## A screen of crystals that contain zinc by maximum zone-centre phonon frequency without LO shift

Which of 12 crystals that contain zinc has a maximum zone-centre phonon frequency without LO shift of 196 cm⁻¹, within 30 cm⁻¹? The maximum zone-centre phonon frequency without LO shift is calculated for one candidate at a time. The calculations use r2SCAN in the unnamed code.

Earlier calculations give the mean nearest-neighbour distance of each candidate. The table lists them.

```
candidate           mean nearest-neighbour distance (Å)
MgZn2WO6 (I4/m)                                    1.96
BaZnF4 (Cmc2_1)                                    2.11
ZnCdAs4 (F222)                                     2.50
Zn2GaPN4 (I-4)                                     1.79
ZnBeSe2 (Pmn2_1)                                   2.28
ZnAlCuSe3 (Cm)                                     2.39
MgZn2HgTe4 (P-4m2)                                 2.70
Zn3Au (Cu3Au type)                                 2.76
ZnO2 (Pa-3)                                        1.69
ZnCd3Te4 (P3m1)                                    2.77
Zn3BeSeS3 (R3m)                                    2.23
ZnAu2O4 (I4_1/amd)                                 1.96
```

For crystals that contain zinc, earlier results link two properties. When the mean nearest-neighbour distance is larger, the maximum zone-centre phonon frequency without LO shift is mostly lower. The search follows this trend. The first candidate is MgZn2HgTe4. Its maximum zone-centre phonon frequency without LO shift comes out at 283 cm⁻¹. The result is above the target. A crystal with a larger mean nearest-neighbour distance is needed. ZnCd3Te4 has a mean nearest-neighbour distance of 2.77 Å, and it gives 179 cm⁻¹. The result for ZnCd3Te4 is 179 cm⁻¹. That is within the tolerance. The search ends after two runs.